# Which biaxial strain in the (001) plane puts the volume per atom of Si3Ge3N8 (Imm2) where we want it

At what biaxial strain in the (001) plane does Si3Ge3N8 (Imm2) reach a volume per atom of 8.77 Å³, to within 0.01 Å³? Calculations with PET-MAD-S 1.6 in UPET can settle this. For this one, runs can be done at -2.25, -1.5, -0.75 and 0 % and nowhere in between.

At -1.5 % the result is 8.85 Å³. The value so far is too high. Since stretching a crystal usually gives it more volume, the next setting to try is -2.25 %, and that gives 8.77 Å³. That is within the tolerance, so the search stops here.